At which biaxial strain in the (001) plane does the mean nearest-neighbour distance of RbZn4As3 (P4/mmm) come to 2.647 Å, within 0.001 Å? We answered this with PBEsol calculations in GPAW 26.7.0. Only -0.5, 0, +0.5 and +1 % are available as settings for the runs.

The run at 0 % gives 2.643 Å.
It is known that stretching a crystal usually moves its atoms apart. The result so far was too low, so the next setting was +1 %. This gave 2.651 Å.
The linear estimate is +0.50 %. The nearest setting we can use is +0.5 %. It gives 2.647 Å.
The target was 2.647 Å, and this result is within the tolerance. The search ended after three runs.